Our question is simple to state: what biaxial strain in the (0001) plane brings the volume per atom of WS2 (R3m) to 15.8 Å³, to within 0.1 Å³? Calculations with LDA in SIESTA will tell us. Runs are available at -4.5, -3, -1.5 and 0 % and at no other settings.

A first calculation at 0 % yields 16.9 Å³. Our current value is too high. Because stretching a crystal usually gives it more volume, the next run uses -3 %, and the result is 16.2 Å³. The straight line through our last two points crosses the target near -4.7 %. Running at -4.5 %, the closest setting, gives 15.8 Å³. At -4.5 % we get 15.8 Å³, which meets the target. The search needed three runs.